### Finding a wanted mean nearest-neighbour distance among crystals that contain germanium

Calculations with r2SCAN+SOC in the unnamed plane-wave code are run on 15 crystals that contain germanium, one after the other, until one has a mean nearest-neighbour distance of 1.982 Å within 0.030 Å.

The mean atomic mass of each candidate is already known. It is listed below.

```
candidate          mean atomic mass (u)
GeC (zinc blende)                 42.32
Ir3Ge (I4/mcm)                   162.32
Si4Ge (C2/m)                      36.99
TaW2Ge6 (C222)                   109.38
SrCu2Ge2 (I4/mmm)                 71.99
Ge2BC2 (I4/mmm)                   36.02
TaNb2Ge6 (C222)                   89.17
TiVSi2Ge2 (F222)                  50.04
Si2Ge5Sn (P3m1)                   67.25
Si3Ge4Sn (P-43m)                  61.69
SiGe4Pb3 (P-43m)                 117.53
Ta2GeC (P3m1)                    111.64
CrWSi2Ge2 (Amm2)                  72.88
ZrGe2 (Cmcm)                      78.83
VMoGe3As (Cm)                     73.28
```

Earlier data on crystals that contain germanium show a trend. A higher mean atomic mass mostly comes with a larger mean nearest-neighbour distance.

1. The first candidate is SiGe4Pb3. Its mean nearest-neighbour distance comes out at 2.563 Å.
2. The result exceeds the target. We move to TiVSi2Ge2, with a lower mean atomic mass of 50.04 u, and get 2.535 Å.
3. To bring the value down, a crystal with a lower mean atomic mass is chosen. This is Ge2BC2 (36.02 u), which gives 1.647 Å.
4. A straight line through the last two results puts the target at a mean atomic mass of about 41.31 u. Of those left, GeC is nearest, with 42.32 u. It gives 1.978 Å.

This meets the target of 1.982 Å. The search ends here.